We searched 12 crystals of space group R-3m for one with a maximum zone-centre phonon frequency without LO shift of 204.27 cm⁻¹, within 20.00 cm⁻¹, calculating the maximum zone-centre phonon frequency without LO shift of each candidate in turn with vdW-DF-cx in SIESTA. Before the search began, we collected the volume per atom of each candidate from earlier calculations, as shown in the table.

| candidate | volume per atom (Å³) |
|---|---|
| Ba2CuO2F | 21.511 |
| K5ICl4 | 33.665 |
| Ca2N | 23.017 |
| NaCrS2 | 17.676 |
| Cd2I3Cl | 33.532 |
| LiCoO2 | 8.058 |
| Sb2Se3 | 27.232 |
| Sb2S3 | 24.058 |
| GaCuS2 | 19.611 |
| Ga2Te2Se | 25.558 |
| Sb2Te3 | 32.736 |
| Cu3AgO2 | 14.067 |

We used a trend seen in earlier results for crystals of space group R-3m: a larger volume per atom mostly went with a lower maximum zone-centre phonon frequency without LO shift. The first candidate was Ba2CuO2F, whose maximum zone-centre phonon frequency without LO shift came out at 621.05 cm⁻¹. Since the value was too high, the next candidate had a larger volume per atom. This was K5ICl4, with a volume per atom of 33.665 Å³, and it gave 192.21 cm⁻¹. That result matched 204.27 cm⁻¹ within the tolerance, so the search stopped after two runs.